Mean nearest-neighbour distance of Al2Ga3Bi2Sb3 (R3m) as a function of biaxial strain in the (0001) plane

The target is a mean nearest-neighbour distance of 2.7262 Å for Al2Ga3Bi2Sb3 (R3m), with a tolerance of 0.0020 Å. The setting varied is biaxial strain in the (0001) plane, and each point is calculated with PET-OMat-S in UPET. Runs are restricted to -2, -1, 0, +1 and +2 %, with no intermediate settings possible.

We start at +2 % and obtain 2.7305 Å. The search moves to 0 %, because the value is too high and stretching a crystal usually moves its atoms apart. The result there is 2.7149 Å. The last two runs, joined by a straight line, point to about +1.4 %. At +1 %, the nearest setting available, the result is 2.7229 Å. No available setting reaches the target of 2.7262 Å within the tolerance. The target lies between the results at the neighbouring settings +1 % and +2 %, but neither is close enough. The closest is +1 %, with 2.7229 Å. A straight line between the two results reaches 2.7262 Å at about +1.4 %.